This section follows a search for the shear strain between [110] and [001] that gives W (bcc) a mean nearest-neighbour distance of 2.748 Å, within 0.004 Å, the mean nearest-neighbour distance being calculated with rSCAN in VASP. Only the settings 0, +2.25, +4.5 and +6.75 % are open to calculation, which means that the value in question has to be located within this fixed set.

Starting at +6.75 %, one obtains 2.660 Å.

Since the first run used a boundary setting and fell short of the target, there was no choice about the direction in which to proceed. The following run, with +4.5 %, gave 2.689 Å.

A linear estimate from the last two results places the target at about -0.1 %, so the next run is made at 0 %, the closest setting available, and gives 2.747 Å.

The value is within the tolerance, so the search stops at this point.